This example searches 9 crystals of three elements for a shear modulus of 67.8 GPa, within 2.0 GPa. Using MACE with MACE-MPA-0, we calculate the candidates one by one.

We begin with what is already known. Earlier calculations provide the mean nearest-neighbour distance for every candidate, and these values are collected here.

```
candidate          mean nearest-neighbour distance (Å)
Ni4BiAs3 (Pmm2)                                  2.464
La2Al8Fe (P4/mmm)                                2.817
Li2LaAl (Heusler)                                3.012
SrCd2As2 (P-3m1)                                 2.850
GePb3C2 (Imm2)                                   2.382
Al3InS6 (R3)                                     2.412
CuPdSn2 (Pnnm)                                   2.692
In3Ni9C (P4/mmm)                                 2.348
MgNi3C (Pm-3m)                                   2.063
```

In earlier results for crystals of three elements, the mean nearest-neighbour distance and the shear modulus have mostly moved in opposite directions, so that a larger mean nearest-neighbour distance usually means a lower shear modulus. We follow this pattern when choosing the next candidate. First we calculate SrCd2As2 and obtain 25.4 GPa. That is too low, so the next candidate should have a smaller mean nearest-neighbour distance: MgNi3C, at 2.063 Å. It gives 69.0 GPa. This crystal therefore meets the target, and the search stops after two runs.